The biaxial strain in the (001) plane is sought at which the density of states near the Fermi level of NbReTe2S2 (Pmn2_1) comes to 0.43 states/eV per atom (tolerance 0.01 states/eV per atom). Method: LDA in GPAW 26.7.0. Structures: relaxed with r2SCAN+D3(BJ) before these calculations. The calculations can be run at -1.2, 0, +1.2 and +2.4 % and at no other setting.

The first run, at 0 %, gives 0.39 states/eV per atom. Too low, so a probe at +2.4 % follows and gives 0.47 states/eV per atom.

A linear estimate puts the target at about +1.2 %, so +1.2 % is next and gives 0.43 states/eV per atom. The result is close enough to 0.43 states/eV per atom, so the search is complete after three runs.